The aim is to find, among 12 crystals that contain tantalum, one whose maximum zone-centre phonon frequency without LO shift is 628.49 cm⁻¹ within 10.00 cm⁻¹. Candidates are done one at a time, with PET-OMat-S in UPET 0.3.1.

The candidates and their volumes per atom from earlier calculations are listed in the table.

```
candidate            volume per atom (Å³)
Ti2TaNi3Ge3 (Amm2)                 14.120
ZrTiTa2Si4 (Pmmm)                  16.155
Ta2NbMo2C5 (I4/mmm)                10.945
TaAlRhRu (P4mm)                    14.837
TiTa2Al9 (Fmmm)                    15.944
TaNb3As2N2 (Pmm2)                  14.408
TaNb3C4 (C2/m)                     11.381
Zr2TaSi2 (P4/mbm)                  17.723
TaMoN2 (Pmm2)                      10.565
TaNbWC3 (I4mm)                     11.053
TaCoIrRu (Pmmm)                    14.038
TaSi7C8 (R3m)                      10.954
```

Among crystals that contain tantalum, those with a larger volume per atom mostly have a lower maximum zone-centre phonon frequency without LO shift. Earlier results show this. The search uses it.

The first calculation, for TaCoIrRu, gives 204.25 cm⁻¹.

The result is below the target, so a crystal with a smaller volume per atom comes next. This is TaMoN2, with 10.565 Å³. Its result is 618.83 cm⁻¹.

This crystal is the one sought. No further candidates need checking.